To locate the biaxial strain in the (0001) plane at which Ga3InSb4 (P3m1) attains an in-plane stress of -1.4 GPa within 0.3 GPa, we performed PBE calculations in CP2K at several settings. The setup permits computations at -3, -1.5, +1.5 and +3 %, and no further settings are included in the series.

At -3 %, the starting point of the search, the result is -3.2 GPa. As the current result is too low and more stretching needs more tensile stress, the search continues on the side this indicates, with +1.5 %. That run gives 1.4 GPa.

Drawing a straight line through the two most recent results, we estimate that the target is reached near -1.2 %. We therefore run at -1.5 %, the closest available setting, and obtain -1.5 GPa. The result therefore agrees with the target of -1.4 GPa within the tolerance, and no further runs are needed.